Solution: choosing the biaxial strain in the (001) plane that gives ZnPt (P4/mmm) its wanted volume per atom

Problem: at which biaxial strain in the (001) plane does the volume per atom of ZnPt (P4/mmm) reach 14.59 Å³, within 0.01 Å³? Calculations with PBE in GPAW answer this. Results can be obtained for -0.5, 0, +0.5 and +1 %, and for no other settings.

Starting at −0.5 %, the result is 14.52 Å³. So far the result is too low, and stretching a crystal usually gives it more volume. This points to 0 % as the next setting. It gives 14.55 Å³. Next comes +0.5 %, the available setting nearest to +0.67 %, where a straight line through the last two runs reaches the target. It gives 14.59 Å³. The search therefore ends here, after three runs, with a result close enough to 14.59 Å³.